The following question is considered: at which share of Ag replaced by Cu is a volume per atom of 25.2 Å³ obtained for AgBr (zinc blende), within 0.4 Å³? It is answered by calculations with PBE in VASP. The settings open to calculation are restricted to 0, 25, 50, 75 and 100 %.

A first calculation is made at 50 %, giving 27.1 Å³. This exceeds the target, but one run alone does not reveal how the value responds to the setting. A second run at 0 % gives 31.4 Å³. A straight line through the last two runs reaches the target at about 72 %. The nearest available setting is 75 %, which gives 25.3 Å³. Since this falls within the tolerance, the search is complete, three runs having been made.